Screening crystals that contain silver for a target volume per atom

Which of 11 crystals that contain silver has a volume per atom of 13.359 Å³, within 0.600 Å³? The volume per atom is calculated for one candidate at a time with PBEsol in VASP 6.6.1. Each candidate is listed below together with its known mean atomic mass.

```
candidate           mean atomic mass (u)
CoNi4AgSn2 (R3m)                    79.9
V2InAgO6 (P4/mmm)                   42.1
Co2NiAg (P4/mmm)                    71.1
NaCo2AgO4 (C2/m)                    39.1
CuAg5Sn2 (Pm)                      105.0
CuAgHgGeSe4 (Aem2)                  95.1
LiNi3AgSbO8 (R3m)                   38.6
AgIr (WC type)                     150.0
MgAgHBr2 (Pmmm)                     58.6
GaAgHg2Te4 (I-4)                   136.1
MgCd4Ag5 (P4/mmm)                  101.3
```

Earlier results for crystals that contain silver show that those with a higher mean atomic mass mostly also have a larger volume per atom. This relation guides the choice of the next candidate.

The search starts with CuAg5Sn2, and the result is 17.483 Å³. The result is too high, so a crystal with a lower mean atomic mass is taken next: CoNi4AgSn2, with a mean atomic mass of 79.9 u. It gives 13.417 Å³. Since the value is sufficiently close to the target of 13.359 Å³, this is the crystal that was being looked for. The search required two runs.